### Crystals of space group I4_1/a screened by minimum direct gap

This search goes through 14 crystals of space group I4_1/a to find a minimum direct gap of 2.46 eV, within 0.10 eV. One candidate is calculated at a time, using PBE in Quantum ESPRESSO 7.5.

The table below gives the formation energy of every candidate, taken from earlier calculations.

| candidate | formation energy (eV/atom) |
|---|---|
| MgCu2O4 | −1.10 |
| SrMoO4 | −2.59 |
| NbAlO4 | −2.73 |
| HfSnO4 | −2.44 |
| ZrHfSe4 | −1.07 |
| YNbO4 | −3.18 |
| ZrGeO4 | −2.53 |
| ScNbO4 | −3.04 |
| ZrHfO4 | −3.41 |
| YVO4 | −3.01 |
| LaNbO4 | −3.17 |
| ZrHfS4 | −1.34 |
| TaAlO4 | −2.84 |
| CaMoO4 | −2.56 |

Earlier results for crystals of space group I4_1/a show that those with a higher formation energy mostly have a smaller minimum direct gap. This guides the choice of the next candidate.

The first calculation, for YNbO4, gives 4.01 eV. The value lies above the target, so the next candidate needs a higher formation energy. HfSnO4, with −2.44 eV/atom, gives 2.95 eV. The result is above the target. A crystal with a higher formation energy is next, ZrHfS4 at −1.34 eV/atom, and it gives 1.23 eV. Given the rule of the search and the results of three runs, the wanted formation energy should be between −2.44 eV/atom and −1.34 eV/atom. No candidate that has not yet been tried has a value in that span, so the search ends without a match. The best result was 2.95 eV, for HfSnO4.